The question for SnPb (F222) is at which biaxial strain in the (100) plane its density reaches 8.847 g/cm³, within 0.010 g/cm³. We answer it with PET-MAD-S 1.6 calculations in UPET 0.3.1. Keep in mind that the calculations can only be done at -1, -0.5, 0, +0.5 and +1 %.

Starting point: 0 %, which gives 8.976 g/cm³. So far the result is too high. We know that stretching a crystal usually lowers its density, so that points to +1 % as the next setting. It gives 8.852 g/cm³. That result is within the tolerance, which wraps up the search after two runs.